The aim is to find, among 14 crystals that contain oxygen, a crystal whose minimum direct gap is 0.54 eV to within 0.09 eV. Candidates were calculated one after another using r2SCAN in the unnamed code.

For each candidate, the formation energy has already been calculated. These values are collected below.

```
candidate      structure  formation energy (eV/atom)
ScCrO3               R3c                      -3.120
SnSeO5              Pnma                      -0.944
Zr4HfO10            Immm                      -3.697
Sr2TiSnO6         P4/mmm                      -2.946
SrTi2PbO6           Amm2                      -2.997
Ca2ZrTiO6           I4/m                      -3.471
LaLuAl2O6         P4/mmm                      -3.501
Ta3VO10               Pm                      -2.905
Li2PbO2       P2_12_12_1                      -1.611
CaMg2ZnCd2O6          Cm                      -2.090
SrCaTi2O6           Amm2                      -3.424
Hf3SnO8           P4/mmm                      -3.176
LuYTa2O8              C2                      -3.543
La4TeSO4            Cmmm                      -3.329
```

Earlier results for crystals that contain oxygen show that those with a higher formation energy mostly have a smaller minimum direct gap. This tendency guides the choice of the next candidate.

For La4TeSO4, the first candidate, the calculated minimum direct gap is 2.85 eV.

The value lies above the target. Li2PbO2, whose formation energy is higher at -1.611 eV/atom, is therefore calculated next and gives 2.47 eV.

As the result exceeds the target, the search moves to a higher formation energy. The next candidate, SnSeO5 (-0.944 eV/atom), yields 0.50 eV.

The result falls within the tolerance, so this crystal is the one that was looked for, and the search ends after three runs.